At what pressure does the mean nearest-neighbour distance of B2PN (P-6m2) reach 1.6806 Å, within 0.0005 Å? To be settled by PBE+D3(BJ) calculations in Quantum ESPRESSO 7.5. Possible settings for the runs: 0, 1, 2 and 4 GPa only.

Run 1, at 2 GPa, gives 1.6757 Å. 1 GPa next, because the value is too low and pressure usually brings the atoms closer together. Result: 1.6782 Å. From a linear estimate the target lies at about 0.0 GPa. The run at 0 GPa, as near as is available, gives 1.6809 Å. That meets the target of 1.6806 Å within tolerance. No further runs needed.